# Tuning the density of TiMo6 (Fmmm) by biaxial strain in the (010) plane

We searched for the biaxial strain in the (010) plane that brought the density of TiMo6 (Fmmm) to 9.570 g/cm³, to within 0.020 g/cm³, using EAM calculations in LAMMPS. Only a fixed set of settings was available for the simulations: -2.4, -1.6, -0.8 and 0 %.

The initial run was made at 0 % and gave 9.328 g/cm³. With the current value too low, the search drew on a basic fact: stretching a crystal usually lowers its density. Following it, the next run was made at -1.6 % and gave 9.509 g/cm³.

A straight line through the last two runs reached the target at about -2.14 %. The nearest available setting was -2.4 %, which gave 9.603 g/cm³. Although 9.570 g/cm³ fell between the values for -2.4 % and -1.6 %, neither was within the tolerance, and no setting lay between them. -2.4 % was the closer, giving 9.603 g/cm³. A straight-line estimate between the pair placed the target at about -2.12 %.